For CaS (rock salt), the pressure is varied until the band gap is within 0.008 eV of 2.115 eV. All runs use PBEsol in Quantum ESPRESSO 7.5. The permitted settings are 0, 1, 2 and 4 GPa. No other values can be requested.

Run 1: 0 GPa, result 2.159 eV. After the first run, at a boundary setting, the value exceeded the target. The search continues on the one remaining side with 2 GPa, which yields 2.077 eV.

From the last two points, a straight line predicts the target at about 1.1 GPa. Running at 1 GPa, the nearest available value, gives 2.118 eV. With 2.118 eV at 1 GPa, the target of 2.115 eV is met after three runs.